Strain along [010] under uniaxial stress required for a given density of TaW4Mo3 (Cmmm)

At which strain along [010] under uniaxial stress does the density of TaW4Mo3 (Cmmm) come to 15.53 g/cm³, within 0.01 g/cm³? Calculations with EAM, performed in LAMMPS, are used to answer this. Calculations are available only at the following settings: -1, 0, +1 and +2 %.

The search begins at 0 %, which gives 15.59 g/cm³. At this stage the result is too high. It is known that stretching a crystal usually lowers its density. The search therefore moves to +2 %, where the value is 15.46 g/cm³. Using a linear estimate from the last two runs, the target lies at about +0.9 %. The nearest available setting, +1 %, gives 15.53 g/cm³. The result agrees with the target of 15.53 g/cm³ within the tolerance, so no further runs are needed.